For NbWMo2S8 (Cm), the strain along [010] under uniaxial stress is changed until the density is 5.70 g/cm³, within 0.01 g/cm³. All runs are done with PBE+D3(BJ) in GPAW. Only the values -2.4, -1.2, 0, +1.2 and +2.4 % can be sampled in the calculations.

The starting point is +1.2 %. It gives 5.74 g/cm³. The value so far is too high. We know that stretching a crystal usually lowers its density. The next run therefore used +2.4 %. It gave 5.70 g/cm³. This is within the tolerance of the target. The search ends here.